Runs with r2SCAN in the unnamed plane-wave code were carried out on Hf2GeSnO8 (Immm) to find the biaxial strain in the (100) plane that gives a minimum direct gap of 2.64 eV, within 0.01 eV. Only the settings -0.5, 0, +0.5 and +1 % are available for the runs.

A first run was made at 0 %, giving 2.69 eV. The result is too high. Since one run does not show which way to go, a second run was made at +0.5 %, giving 2.66 eV. A linear estimate from the last two runs places the target near +0.83 %. The closest available setting is +1 %, where 2.64 eV was obtained. The tolerance is met, so the search is ended here.